The elastic constant C11 of ZnS (wurtzite) depends on the pressure. Runs with PET-OMAD-S in UPET are used to find where it comes to 156.7 GPa, within 2.0 GPa. Runs can only be done at 0, 2.5, 5 and 7.5 GPa. Nothing in between is available.

We start at 5 GPa and obtain 144.4 GPa. Too low so far, and one run alone gives no direction. At 7.5 GPa, the second run yields 156.3 GPa. This meets the target: at 7.5 GPa, the value is 156.3 GPa.